The question is which of 11 crystals of three elements has a volume per atom of 15.80 Å³, to within 0.60 Å³. The volume per atom is calculated for one candidate at a time with the unnamed plane-wave code at the PBEsol level.

For each candidate, the mean atomic mass is available beforehand, as shown below.

\begin{tabular}{lrr}
\hline
candidate & structure & mean atomic mass (u) \\
\hline
MnZn2S3 & I-4m2 & 47 \\
La2BiTe & I4\_1/amd & 154 \\
TiSiC2 & P6\_3mc & 25 \\
HfTi3Se8 & Cm & 79 \\
VFeO3 & R3c & 31 \\
CdSiO3 & Imm2 & 38 \\
HfCoF6 & Fm-3m & 44 \\
CoNiCu & P3m1 & 60 \\
GaInSe3 & C2/m & 84 \\
CuPdSn2 & P-3m1 & 102 \\
PdPt3Si4 & P-1 & 100 \\
\hline
\end{tabular}

Earlier results for crystals of three elements show that those with a higher mean atomic mass mostly have a larger volume per atom, and this guides the choice of candidate.

1. First in line is MnZn2S3, with a calculated volume per atom of 19.32 Å³.
2. This is too high, so a crystal with a lower mean atomic mass is taken next: VFeO3, whose mean atomic mass is 31 u. It gives 9.65 Å³.
3. Being too low, the result points towards a higher mean atomic mass. The choice falls on HfCoF6 (44 u), which gives 16.06 Å³.

The target of 15.80 Å³ is matched to within the tolerance, and the search among the crystals stops here.